The mean nearest-neighbour distance of Hf2TiCrN4 (P2/m) depends on the biaxial strain in the (100) plane. We look for the setting that gives 2.182 Å, within 0.001 Å. Each run uses PBE in the unnamed code. We restrict the search to the settings we can compute, which are 0, +0.5, +1 and +1.5 %.

Run one uses +0.5 % and yields 2.177 Å. Our current result is too low. Because stretching a crystal usually moves its atoms apart, we choose +1.5 % next. That run gives 2.188 Å. A straight line through the last two runs reaches the target at about +0.95 %. The nearest available setting is +1 %. It gives 2.182 Å. This is close enough. We end the search here.